Using PBEsol in VASP 6.6.1, I searched for the share of N replaced by C at which TiNbN2 (P4/mmm) has a density of states near the Fermi level of 0.345 states/eV per atom, within 0.006 states/eV per atom. I can only run the calculation at the following settings: 0, 25, 50, 75 and 100 %.

The first run, at 75 %, gives 0.331 states/eV per atom. The value is too low. With a single run the direction is not yet clear, so I tried 50 % next, which gives 0.346 states/eV per atom.

With this result the search is finished, after two runs in total. Between the runs, an interpolation puts exactly 0.345 states/eV per atom at about 51.7 %.